# Reaching a chosen lattice parameter c in Ta2O5 (I4/mmm) by adjusting pressure

The question here concerns Ta2O5 (I4/mmm): what pressure brings its lattice parameter c to 7.9420 Å, give or take 0.0800 Å? Calculations with MACE-MPA-0, carried out in MACE 0.3.16, provide the answer. The calculations, however, can only be carried out at 0, 5, 10 and 20 GPa, and at no other settings.

Starting at 0 GPa, we obtain 9.4530 Å. The result up to this point is too high. It is known that pressure usually shortens the lattice parameters, so the setting has to be shifted accordingly, and with 10 GPa the calculation gives 8.9540 Å. The last step went the right way but not far enough, so the next run is at 20 GPa, further on. It gives 7.9387 Å. Since this is within the tolerance, no further runs are needed, and the search ends after three runs.